We want to find the strain along [010] under uniaxial stress at which AlGa5PN5 (Cm) has a volume per atom of 12.979 Å³, with a tolerance of 0.005 Å³. To do this, we run PBE calculations in VASP 6.6.1 at several settings. The calculations can only be run at the following settings: -0.5, 0, +0.5 and +1 %.

A first run at 0 % returns 12.913 Å³.

The result so far is too low. Since stretching a crystal usually gives it more volume, the next setting should lie on the side that corrects this, so we ran +1 %, which gave 12.980 Å³. That is close enough to the target of 12.979 Å³, and no further runs were needed. In total the search took two runs.